**Finding the biaxial strain in the (001) plane at which Ga2AsP (P-4m2) reaches a set effective electron mass**

This search concerns Ga2AsP (P-4m2): which biaxial strain in the (001) plane gives an effective electron mass of 0.325 mₑ, within 0.001 mₑ? Each run is a PBEsol calculation in ABINIT. Only the settings -4.5, -3, -1.5 and 0 % are available, so the search is limited to these values.

First setting: -1.5 %. Result: 0.318 mₑ. Since the value is too low and one run cannot tell the direction, we also run at -3 %. The result is 0.322 mₑ. Following a straight line through the two latest results, the target should lie near -4.1 %. The run at -4.5 %, the nearest setting, gives 0.325 mₑ. That is within the tolerance, and the search ends after three runs.

Below is the full list of runs, kept in the order in which they were done.

```
strain (%),electron mass (mₑ)
-1.5,0.318
-3,0.322
-4.5,0.325
```